The search covers 13 crystals of space group I422 and looks for a shear modulus of 13.71 GPa ± 2.00 GPa. Each candidate gets its own MACE-MPA-0 calculation in MACE. The table lists the formation energy of every candidate, taken from earlier calculations.

| candidate | formation energy (eV/atom) |
|---|---|
| CoAuPb4 | 0.150 |
| Al4CoPt | -0.573 |
| Al4CuAg | -0.024 |
| Cr4BC | -0.209 |
| MnFeGe4 | -0.044 |
| Al4NiPt | -0.617 |
| In4CuPd | -0.210 |
| Zr4CoHg | -0.077 |
| In4CuAu | -0.083 |
| AgAuPb4 | -0.035 |
| Ta4NiRu | -0.200 |
| Zr4CoCu | -0.175 |
| In4NiCu | -0.064 |

The choice follows a trend seen in earlier results for crystals of space group I422. Those with a higher formation energy mostly have a lower shear modulus.

For In4CuPd, the first candidate, the calculation gives 21.19 GPa.

The result exceeds the target. We move to a higher formation energy and pick Zr4CoCu (-0.175 eV/atom), which gives 22.30 GPa.

The result for Zr4CoCu breaks the expected trend and moves away from the target, so more than the formation energy counts. Since the value is too high, we choose In4CuAu, whose formation energy is higher at -0.083 eV/atom. Its result is 13.02 GPa.

That is within the tolerance, so this crystal is the one sought. The search stops here.